# Finding the biaxial strain in the (110) plane at which Sr2ZrTi2SnPb2O12 (I4mm) reaches a target volume per atom

At which biaxial strain in the (110) plane does the volume per atom of Sr2ZrTi2SnPb2O12 (I4mm) come to 13.194 Å³, within 0.020 Å³? This was determined from CHGNet 0.3.0 calculations in the chgnet package. Within this study, runs can be made at -3, -2, -1 and 0 % and at no other setting.

Our initial setting of 0 % gives 13.525 Å³. At this stage the result was too high. It is known that stretching a crystal usually gives it more volume, so -1 % was chosen next, giving 13.369 Å³.

Linear estimation from the last two results places the target near -2.1 %, so we ran -2 %, which yields 13.208 Å³. This lies within the tolerance, and the search for 13.194 Å³ ended after three runs.